Let us find, among 17 crystals of three elements, one whose mean nearest-neighbour distance is 2.578 Å within 0.040 Å. We calculate the candidates one by one with PBE in CP2K.

For every candidate the mean atomic mass is already known. Here it is:

| candidate | structure | mean atomic mass (u) |
|---|---|---|
| TiNbSi4 | F222 | 42 |
| Ni2AsP | P-6m2 | 56 |
| CsCoCl3 | P6_3/mmc | 60 |
| HfGe3O8 | Immm | 44 |
| MgB2C2 | Pnnm | 14 |
| YAl2N3 | P3m1 | 31 |
| LaFeSi | P4/nmm | 74 |
| SnPb3Te4 | P4/mmm | 156 |
| Zr2Si3Pb | C2/m | 79 |
| HfTi3Si8 | Amm2 | 46 |
| ScAlN2 | P4/mmm | 25 |
| LaScO3 | P2/m | 46 |
| Ti4Au3Ir | P4/mmm | 122 |
| Hf4Si3Ge | P2/m | 109 |
| HfMoSe5 | I4mm | 96 |
| LiTaF6 | R-3 | 38 |
| Pb6SeS5 | P-3m1 | 124 |

To choose the next candidate, we use a trend from earlier results for crystals of three elements: where the mean atomic mass is higher, the mean nearest-neighbour distance is mostly larger too.

1. As a first try we take Zr2Si3Pb. The calculated mean nearest-neighbour distance is 2.628 Å.
2. Since the result exceeds the target, the next candidate has a lower mean atomic mass. This is LaFeSi (74 u), which gives 2.568 Å.

This crystal fits the target, and the search is done.